**Sn (I4_1/amd): Drude plasma energy against pressure**

We seek the pressure at which Sn (I4_1/amd) has a Drude plasma energy of 9.533 eV, to within 0.010 eV. The Drude plasma energy is calculated with PBE using SIESTA 5.4.2. All structures had been relaxed with PBEsol before these calculations were made. Consider only 0, 1, 2 and 3 GPa, since runs at any other setting are not possible here.

The first run, at 0 GPa, gives 9.269 eV. The first value is too low, and it was obtained at an end of the range. Only one direction is left. Setting 1 GPa gives 9.375 eV.

The value moved toward the target but did not reach it, so we continue to 3 GPa. The result is 9.537 eV. The tolerance is satisfied, and the search is complete.